Find the share of Sn replaced by Zr that brings the lattice parameter a of TiSn3S8 (R-3m) to 7.3319 Å within 0.0020 Å. Calculations use PBEsol in ABINIT. Calculations can only be run at the following settings: 0, 33.3, 66.7 and 100 %.

Starting at 100 %, the calculation gives 7.2620 Å. Since the first run was already at an end of the range and came out too low, all remaining settings lie on one side. 66.7 % is next and gives 7.2981 Å. A linear estimate from the last two runs puts the target near 36 %. We take the closest setting, 33.3 %, and obtain 7.3265 Å. The last step went the right way but not far enough, so we go on to 0 %. It gives 7.3311 Å. This is within the tolerance of the target, so the search ends here.